**Identifying a crystal with a prescribed density among crystals that contain zinc**

To find a crystal among 11 crystals that contain zinc whose density equals 5.437 g/cm³ within 0.100 g/cm³, we calculated the density candidate by candidate using LDA in GPAW. The table below gives the known mean atomic mass for every candidate.

| candidate | mean atomic mass (u) |
|---|---|
| ZnGaPS (R3m) | 50 |
| ZnCd3Se2S2 (Cmm2) | 78 |
| ZnCdTeSe (P3m1) | 96 |
| ZnGeAs2 (R3m) | 72 |
| Zn2AgAu (Heusler) | 109 |
| ScZnGaC2 (P-4m2) | 41 |
| ZnBeO2 (Pmn2_1) | 27 |
| Li2Zn (P6/mmm) | 26 |
| BaZnSbF (P4/nmm) | 86 |
| MgZnO2 (P-4m2) | 30 |
| LiZnP (half-Heusler) | 34 |

Among crystals that contain zinc, earlier results indicate that a higher mean atomic mass is mostly accompanied by a higher density. This relation was used to select the next candidate. The search started with ZnCdTeSe, whose density comes out as 5.953 g/cm³. This is above the target, so we turned to a crystal with a lower mean atomic mass, namely BaZnSbF (86 u), which gives 6.348 g/cm³. Against the rule of thumb, BaZnSbF yields a value further from the target, so the mean atomic mass alone cannot account for the trend. We continued with the candidates still left. As the value lies above the target, the search continued with ZnGeAs2, which has a lower mean atomic mass of 72 u and gives 5.464 g/cm³. This candidate is accordingly the crystal in question, which brought the search to an end.